The task is to find the biaxial strain in the (001) plane at which Ta2VMoC4 (C2/m) has a density of 10.86 g/cm³, to within 0.02 g/cm³, using calculations with MACE-MPA-0 in MACE. Keep in mind that runs are available only at -1, 0, +1 and +2 %, so the answer has to be one of these values.

At 0 %, where we start, the calculation gives 11.01 g/cm³. Our current result is too high, and we know that stretching a crystal usually lowers its density. This tells us which side of the range to search, and the next run, with +2 %, gives 10.73 g/cm³. Fitting a straight line through the last two runs, we expect the target at about +1.1 %, so the next run is at +1 %, the nearest possible setting. It gives 10.87 g/cm³. This lies within the tolerance of the target, so the search ends here.